Selecting among crystals that contain gallium by their mean nearest-neighbour distance

The aim is to find, among 12 crystals that contain gallium, a crystal whose mean nearest-neighbour distance is 2.763 Å to within 0.040 Å. Candidates were calculated one after another using PBE in GPAW.

The following table gives the previously known mean atomic mass for every candidate.

| candidate | structure | mean atomic mass (u) |
|---|---|---|
| GaIn2Sb3 | C222_1 | 110.77 |
| TiGa8 | I4/mmm | 67.29 |
| AlGa3As2P2 | Cmm2 | 55.99 |
| AlGaIn4Sb3As3 | Cm | 95.50 |
| MnGa2Se4 | I-42m | 72.90 |
| Al3Ga3Bi2Sb3As | Cm | 95.69 |
| GaSi | zinc blende | 48.90 |
| Ga2SiTe | P3m1 | 73.78 |
| AlGaCu2O4 | P-3m1 | 35.97 |
| AlGaBi2 | P4/mmm | 128.67 |
| Ga2Pt | I4/mcm | 111.51 |
| GaAl3N4 | P-43m | 25.84 |

Earlier results for crystals that contain gallium show that those with a higher mean atomic mass mostly have a larger mean nearest-neighbour distance. This tendency guides the choice of the next candidate. The first candidate is AlGa3As2P2, whose mean nearest-neighbour distance comes out as 2.425 Å. The value lies below the target. Al3Ga3Bi2Sb3As, whose mean atomic mass is higher at 95.69 u, is therefore calculated next and gives 2.624 Å. Linear estimate from the last two points: target at a mean atomic mass of about 123.42 u. Closest remaining candidate: AlGaBi2, at 128.67 u. Result: 3.246 Å. To lower the result, a candidate with a lower mean atomic mass is needed. GaIn2Sb3, at 110.77 u, gives 2.755 Å. This crystal meets the target within the tolerance and is the one sought.